**Looking through films with (11-20) faces for a suitable electron affinity**

There are 8 films with (11-20) faces to choose from, and the one wanted has an electron affinity of 4.29 eV, to within 0.03 eV. Its electron affinity is found by calculations with LDA in CP2K, done for one candidate after another. The crystal structures used here had been relaxed beforehand with a different method, HSE06. The table below lists the band gap of each candidate, taken from earlier calculations.

| candidate | crystal structure | film | band gap (eV) |
|---|---|---|---|
| ZrZnN2(11-20) | P3m1 | 8.2 Å | 2.108 |
| Zn2Cd3Te3S2(11-20) | R3m | 8.5 Å | 1.461 |
| InBiO3(11-20) | R3c | 11.7 Å | 2.350 |
| SnPb3O6(11-20) | R-3 | 5.9 Å | 1.419 |
| MgTe(11-20) | NiAs type | 8.4 Å | 1.455 |
| Al2Ga3SbP4(11-20) | R3m | 3.9 Å | 1.819 |
| Mg2ZnCdO4(11-20) | P3m1 | 5.0 Å | 1.526 |
| Y2ZnNiO6(11-20) | R-3 | 10.9 Å | 0.490 |

Earlier results for films with (11-20) faces show that those with a larger band gap mostly have a lower value of the electron affinity. This was used to guide the choice of candidates.

ZrZnN2(11-20) is calculated first, with a result of 2.63 eV.

The value is too low. The next choice is therefore SnPb3O6(11-20), which has a smaller band gap of 1.419 eV, and its result is 4.10 eV.

This is too low, so the next candidate has a smaller band gap: Y2ZnNiO6(11-20), with 0.490 eV. It gives 5.99 eV.

At this point the search has to end. The results so far, read together with the rule we followed, point to a band gap somewhere between 0.490 eV and 1.419 eV, but there is no candidate left to try in that interval. Of the three runs, the one for SnPb3O6(11-20) came nearest, giving 4.10 eV.